This search looks for the number of layers that gives MgCdCl4 (C2/m) an electron affinity of 3.797 eV, allowing 0.009 eV. All runs are done in the unnamed code with PBE+D3(BJ). Only the settings 1, 2, 3 and 5 layers are accessible to the calculations.

Starting point: 3 layers, with a result of 3.841 eV.

This is above the target. One run does not show which direction lowers the value, so a second run is made at 5 layers. It gives 3.880 eV.

The value moved away from the target, so the setting is changed the other way, to 2 layers. Result: 3.797 eV.

That lies within the tolerance, so no further run is needed. Total: three runs.